**Data for crystals that contain platinum: locating a given maximum atomic spin moment**

A maximum atomic spin moment of 2.921 μB, to within 0.100 μB, is sought among 9 crystals that contain platinum. Each candidate in turn is calculated with PBE in SIESTA. All crystal structures were relaxed beforehand with PBEsol.

Earlier calculations provide the density of states near the Fermi level of every candidate, as listed in the following table.

<table>
<tr><th>candidate</th><th>structure</th><th>DOS within 0.2 eV of the Fermi level (states/eV per atom)</th></tr>
<tr><td>Co5Ni2Pt3</td><td>P3m1</td><td>0.906</td></tr>
<tr><td>FeNiPt2</td><td>P4/mmm</td><td>0.768</td></tr>
<tr><td>Co5CuPt2</td><td>P3m1</td><td>0.864</td></tr>
<tr><td>Ni5Pd2Pt</td><td>P4/mmm</td><td>1.566</td></tr>
<tr><td>Fe4Co2NiPt</td><td>Amm2</td><td>0.805</td></tr>
<tr><td>MnAlPt2</td><td>Heusler</td><td>0.472</td></tr>
<tr><td>MnFeNiPt</td><td>P4mm</td><td>0.682</td></tr>
<tr><td>FeCoPt2</td><td>Heusler</td><td>1.366</td></tr>
<tr><td>Ni2Pt</td><td>I4/mmm</td><td>1.564</td></tr>
</table>

The choice is guided by earlier results for crystals that contain platinum: within that group, those with a higher density of states near the Fermi level mostly show a smaller maximum atomic spin moment. The first calculation, for MnFeNiPt, yields 3.421 μB. This is too high, so the next candidate has a higher density of states near the Fermi level: Co5Ni2Pt3, with 0.906 states/eV per atom. It gives 1.875 μB. The last two results, taken on a straight line, point to a density of states near the Fermi level of about 0.754 states/eV per atom. Of those still untried, FeNiPt2 (0.768 states/eV per atom) lies closest, and it gives 3.118 μB. A straight line through the last two results puts the target at a density of states near the Fermi level of about 0.790 states/eV per atom. Of the candidates left, Fe4Co2NiPt comes closest (0.805 states/eV per atom), and it gives 2.796 μB. The search ends here without a result. By the rule applied and the data gathered, the density of states near the Fermi level of the wanted crystal ought to lie between 0.768 states/eV per atom and 0.805 states/eV per atom. No remaining candidate has a value in this window. The closest approach was 2.796 μB, for Fe4Co2NiPt.